The goal is a crystal with a maximum zone-centre phonon frequency without LO shift of 720 cm⁻¹, within 20 cm⁻¹. The candidates are 11 crystals that contain lead. We compute them one after another with MACE-MPA-0+D3(BJ) in MACE. Known values of the volume per atom, from earlier calculations, are listed for each candidate in the table.

```
candidate           volume per atom (Å³)
Mg2PbI6 (R3m)                      36.06
SiPbAs2 (R3m)                      27.23
SrZr2PbO6 (Pmm2)                   14.77
SrZr2PbO6 (Amm2)                   14.48
HfAl2PbO6 (R32)                    10.64
ZrHfPb2O6 (P4/mmm)                 14.41
CaTi3Pb2O9 (P4mm)                  12.40
CdPb3O4 (P4mm)                     19.23
Pb2CO6 (C2)                        12.18
SiPbI6 (C2)                        39.02
Sr2ZrPbO6 (Amm2)                   15.12
```

In earlier results for crystals that contain lead, a larger volume per atom usually accompanies a lower maximum zone-centre phonon frequency without LO shift. Candidates are chosen with this in mind.

1. ZrHfPb2O6 is calculated first. The result is 759 cm⁻¹.
2. Since the value is above the target, we try Sr2ZrPbO6, with a larger volume per atom of 15.12 Å³. This gives 708 cm⁻¹.

It matches 720 cm⁻¹ within the tolerance. The search ends after two runs.